## Screening of crystals of space group Pm-3 for a specified Debye temperature

Among 9 crystals of space group Pm-3, a crystal with a Debye temperature of 368 K, within 7 K, was sought by calculating the Debye temperature of one candidate after another with PET-MAD-S 1.6 in UPET. The table below lists the candidates together with their mean nearest-neighbour distance, taken from earlier calculations.

```
candidate  mean nearest-neighbour distance (Å)
AlMo6Ge                                 2.5360
RhIrMo6                                 2.5363
Al7Mo                                   2.5384
Nb6InPb                                 2.7168
Nb6AlIn                                 2.6587
AlMo6Sn                                 2.5268
AlGaMo6                                 2.5425
Nb6AlPb                                 2.6389
AlPtMo6                                 2.5128
```

In earlier results for crystals of space group Pm-3, the Debye temperature mostly falls as the mean nearest-neighbour distance rises, and this relation guided which candidate came next.

1. A calculation for Nb6AlIn, the first candidate, yields 303 K.
2. The result lies below the target, and the search moves to a smaller mean nearest-neighbour distance. For Nb6AlPb (2.6389 Å) the calculation yields 332 K.
3. Too low a value calls for a smaller mean nearest-neighbour distance, so AlGaMo6, with 2.5425 Å, follows and gives 479 K.

The search ended without a match. Taken together, the results and the rule that guided the search place the sought crystal at a mean nearest-neighbour distance between 2.5425 Å and 2.6389 Å, yet none of the remaining candidates falls within that interval. The closest value obtained was that of Nb6AlPb, at 332 K.